For Sn2Se6C (C222), we look for the pressure that brings the mean nearest-neighbour distance to 2.2300 Å, allowing a deviation of 0.0020 Å, and we do so by running PBEsol calculations in GPAW. The only settings at which we can run the calculation are 0, 1.5, 3, 4.5 and 6 GPa.

At 0 GPa, the first calculation gives a value of 2.2454 Å. We know that pressure usually brings the atoms closer together. With the current value too high, this points us toward 3 GPa, and the run there gives 2.2182 Å. The straight line through the two most recent runs crosses the target at about 1.7 GPa. Taking the closest available setting, 1.5 GPa, we find 2.2307 Å. That falls within the tolerance, so no further runs are needed, and the search is complete after three runs.